Aim: find among 14 crystals of space group P-4m2 one whose net spin moment per atom is 0.630 μB, within 0.050 μB. Candidates are run one by one with r2SCAN+rVV10 in VASP 6.6.1. These runs used structures relaxed previously with PBEsol. For each candidate, the density of states near the Fermi level from previous calculations is listed below.

\begin{tabular}{lr}
\hline
candidate & DOS within 0.2 eV of the Fermi level (states/eV per atom) \\
\hline
FeCo2Ni4Pd & 0.8 \\
Li2VSe2 & 0.3 \\
La2CoCuSb4 & 0.4 \\
Ca2FeMoSi2 & 0.5 \\
AlFeCu3Pd3 & 0.5 \\
Fe2Co3Ni3 & 0.6 \\
Li2CrSe2 & 0.4 \\
MnCoNi3Pd3 & 0.6 \\
MnFeCo2Ni4 & 0.7 \\
FeCo3Ni3Pd & 0.9 \\
MnFeNi3Pt3 & 0.5 \\
MnFeCo3Ni3 & 0.7 \\
MnAl2FeSn2 & 0.5 \\
MnFeNi3Pd3 & 0.5 \\
\hline
\end{tabular}

Previous results suggest that, for crystals of space group P-4m2, the net spin moment per atom is mostly larger where the density of states near the Fermi level is higher. Candidates are picked with this in mind.

The first candidate is Li2CrSe2, and its net spin moment per atom comes out as 0.800 μB.

Since that is too high, Li2VSe2 is run next for its lower density of states near the Fermi level (0.3 states/eV per atom). It gives 0.600 μB.

This is the crystal we were looking for, so the search stops here.